Exercise: find the pressure for which the density of Ti2NbVO8 (C2/m) equals 4.70 g/cm³ to within 0.01 g/cm³. We use PBE, as implemented in VASP. Only the settings 0, 1.5, 3 and 6 GPa are available for the calculations.

The first run is at 0 GPa. It gives 4.66 g/cm³.

The value so far is too low. We know that pressure raises the density. This tells us which side to search. The next setting is 1.5 GPa, and it gives 4.69 g/cm³. This lies within the tolerance, so we are done.